**Finding the share of Se replaced by S at which In2CdSe4 (I-4) reaches a target effective hole mass**

The effective hole mass of In2CdSe4 (I-4) depends on the share of Se replaced by S. Using rSCAN in VASP, we search for the setting that brings it to 0.51 mₑ, within 0.01 mₑ. The crystal structures had been relaxed with r2SCAN before these calculations. Only the settings 0, 25, 50, 75 and 100 % can be used in the calculations.

At 25 %, the calculation yields 0.37 mₑ. This is too low. Since a single run does not show in which direction to proceed, a second run is made at 50 %. It gives 0.40 mₑ.

Since the previous step did not go far enough, the search continues at 75 %, with the result 0.47 mₑ. According to a straight line through the last two points, the target lies at roughly 89 %. At 100 %, the nearest available setting, the value is 0.50 mₑ. This agrees with the target of 0.51 mₑ within the tolerance, which concludes the search after four runs.